Using VASP 6.6.1 at the r2SCAN level, I search 15 single layers for an electron affinity of 5.59 eV, with a tolerance of 0.08 eV, calculating one candidate at a time. All structures were relaxed with PBEsol prior to the calculations reported here.

For each candidate, earlier calculations provide the band gap, which I list below.

| candidate | band gap (eV) |
|---|---|
| HfMoSnS6 | 0.28 |
| NiSnBr4 | 0.95 |
| Sc2ZnSe4 | 1.33 |
| BiSbI6 | 2.60 |
| Bi2Se3 | 1.50 |
| VSeS | 0.49 |
| GeSn3TeSe4S3 | 0.57 |
| GeSnS4 | 1.28 |
| BiSbCl6 | 3.18 |
| AlBP2 | 1.91 |
| Ge3Se2S4 | 0.28 |
| Sb2As2Te5S | 0.56 |
| ZrSnO4 | 3.28 |
| GeS | 1.60 |
| BiSbBr6 | 2.88 |

Earlier results for single layers show that those with a larger band gap mostly have a smaller electron affinity. I use this trend to guide the choice of the next candidate.

1. For the first candidate, BiSbBr6, the calculation gives 4.05 eV.
2. The value lies below the target, so I select NiSnBr4, with a smaller band gap of 0.95 eV. I find 4.96 eV.
3. The result falls short of the target. I therefore choose HfMoSnS6, whose band gap is smaller at 0.28 eV, and obtain 5.57 eV.

This crystal matches the target of 5.59 eV within the tolerance, so it is the one I was looking for. The search took three runs.